We are looking among 8 crystals of space group P-43m that contain antimony for one with a volume per atom of 21.255 Å³, to within 0.500 Å³. Each candidate is calculated separately with CHGNet 0.3.0 in the chgnet package. The table below lists the mean atomic mass of each candidate, which is already known.

```
candidate  mean atomic mass (u)
Ga4Sb3As                   89.9
Ga4SbAs3                   78.2
In4Sb3As                  112.4
Ga4SbN3                    55.3
In4SbAs3                  100.7
Ga4Sb3P                    84.4
AlB3Sb4                    68.3
GaIn3Sb4                  112.7
```

Earlier results tell us that for crystals of space group P-43m that contain antimony, the volume per atom is mostly larger when the mean atomic mass is higher. That guides the choice here. The first candidate is GaIn3Sb4. Its volume per atom comes out as 34.931 Å³. To bring the value down we choose a lower mean atomic mass: Ga4SbAs3 has 78.2 u and gives 25.331 Å³. From the two latest results, a straight line gives a mean atomic mass of roughly 63.6 u. Among those left, AlB3Sb4 is nearest with 68.3 u, and its result is 20.969 Å³. The result lies within the tolerance, so this crystal is the one we wanted.